Here the question is which of 9 crystals that contain gallium gives a band gap of 1.005 eV. A deviation of 0.040 eV is allowed. The band gap is calculated candidate by candidate, using PW91 in GPAW 26.7.0. These calculations used fixed structures. They had been relaxed earlier with PBEsol. The table lists the mean atomic mass of each candidate. These values are already known.

| candidate | mean atomic mass (u) |
|---|---|
| GaCuO2 (P6_3/mmc) | 41.32 |
| ZnGa4CdO8 (F-43m) | 41.76 |
| GaInAsP (P3m1) | 72.61 |
| Ga2PN (Pmn2_1) | 46.11 |
| AlGa2Sb3 (I-4m2) | 88.62 |
| GaInSbN (Pmm2) | 80.08 |
| GaInP2 (P-4m2) | 61.62 |
| Ga2Ag2Te3Se (Fmm2) | 102.12 |
| AlGaSbP (R3m) | 62.36 |

Earlier results for crystals that contain gallium show a trend. Those with a higher mean atomic mass mostly have a smaller band gap. This guides the choice.

The first calculation is for ZnGa4CdO8. It gives a band gap of 2.065 eV.

This lies above the target. A higher mean atomic mass should help. GaInAsP is taken next, with a mean atomic mass of 72.61 u. The result is 0.329 eV.

Draw a straight line through the last two results. It reaches the target near a mean atomic mass of 60.60 u. The closest remaining candidate is GaInP2, with 61.62 u. Its result is 1.011 eV.

The search ends here. This crystal is the one sought.